For CoPtRuSi6 (Imm2), I look for the biaxial strain in the (100) plane that brings the mean nearest-neighbour distance to 2.3590 Å, with a tolerance of 0.0007 Å. Each run is a PBE calculation in VASP. I can only run the calculation at the following settings: -1, -0.5, 0, +0.5 and +1 %.

A run at 0 % comes first, and it yields 2.3603 Å. My result is too high at this point. Since stretching a crystal usually moves its atoms apart, the next setting should be -0.5 %. It gives 2.3567 Å. The search ends without a match. -0.5 % and 0 % are neighbouring settings whose results bracket 2.3590 Å, yet both miss the tolerance. I report 0 % as the closest, at 2.3603 Å, and a linear interpolation puts the target near -0.18 %.